# Share of Ca replaced by Ba as a control parameter for the density of CaClF (P4/nmm)

At which share of Ca replaced by Ba does CaClF (P4/nmm) reach a density of 4.5 g/cm³, within 0.1 g/cm³? We determine this by PET-MAD-S 1.6 calculations with UPET. The runs can only be carried out at the following settings: 0, 25, 50, 75 and 100 %.

At 25 %, the first calculation gives 3.5 g/cm³. The value is below the target. A single run does not show the direction, so we try 0 % next and obtain 3.0 g/cm³. A straight line through the two latest points gives about 75 %. We run the nearest available setting, 75 %, and get 4.2 g/cm³. Drawing a straight line through the last two results, we expect the target near 94 %. The closest setting we can use is 100 %. It gives 4.5 g/cm³. Since this value is within the tolerance, we stop here, after four runs.

Below, the runs described in this section are listed in the order in which they were done.

```
share replaced (%)  density (g/cm³)
25                              3.5
0                               3.0
75                              4.2
100                             4.5
```